At which biaxial strain in the (001) plane does the mean nearest-neighbour distance of GaInCu2Se4 (I-4) reach 2.438 Å, within 0.001 Å? Calculations with PET-MAD-S 1.6 in UPET 0.3.1 answer this. Each run must use one of the following settings: -2, -1, 0, +1 and +2 %.

A first run at 0 % yields 2.443 Å. So far the value is too high. Given that stretching a crystal usually moves its atoms apart, -2 % is run next and produces 2.433 Å.

The linear estimate from the last two runs is about -1.0 %. The next run uses the nearest available setting, -1 %, and gives 2.438 Å. With this result inside the tolerance, the search for 2.438 Å is complete.

All runs from the steps above are collected here in the order of execution.

| strain (%) | mean nearest-neighbour distance (Å) |
|---|---|
| 0 | 2.443 |
| -2 | 2.433 |
| -1 | 2.438 |